For Zr3HfO8 (P-4m2), I searched for the biaxial strain in the (001) plane that gives a band gap of 4.01 eV, within 0.02 eV. The runs used PBE in Quantum ESPRESSO 7.5. The structures were not relaxed with the method used here. That step was done with PBEsol. The settings available to me are 0, +0.75, +1.5 and +2.25 %, and nothing in between.

Starting at +1.5 %, I got 3.86 eV. That lies below the target. A second run at 0 % was needed to find the direction. It gives 4.17 eV. Drawing a straight line through the last two points puts the target near +0.77 %. The nearest setting I can use is +0.75 %. It gives 4.01 eV. That is within the tolerance, so the search stops here.